**The volume per atom of BaPI (Cc) as a function of biaxial strain in the (010) plane, with a search for a target value**

Here I determine, with PBE calculations in GPAW 26.7.0, the biaxial strain in the (010) plane at which BaPI (Cc) has a volume per atom of 37.13 Å³ within 0.04 Å³. My calculations cover 0, +0.8, +1.6 and +2.4 % and nothing else.

At +1.6 %, the first result is 37.61 Å³. The last result was too high. Since stretching a crystal usually gives it more volume, the target lies toward 0 %, and that run gave 37.11 Å³.

With this, the search is done. The result is within the tolerance, and it took two runs. Exactly 37.13 Å³ would correspond to about +0.064 %, interpolated between the runs.